# On the biaxial strain in the (100) plane required for a given density of Ba3ZrTi2O9 (Cmm2)

This section seeks the biaxial strain in the (100) plane that brings the density of Ba3ZrTi2O9 (Cmm2) to 6.005 g/cm³ within 0.010 g/cm³, using a series of PBEsol calculations in VASP. The set of settings at which calculations were possible is limited to -0.8, 0, +0.8 and +1.6 %.

The search begins at 0 %, where the value obtained is 6.146 g/cm³.

Given that the present result is too high, and given that stretching a crystal usually lowers its density, the appropriate next setting is +0.8 %. It gives 6.077 g/cm³.

On a linear estimate from the last two points, the target should be reached at roughly +1.63 %. At +1.6 %, the nearest setting available, the calculation gives 6.009 g/cm³.

The result is therefore within the tolerance, and the search concludes.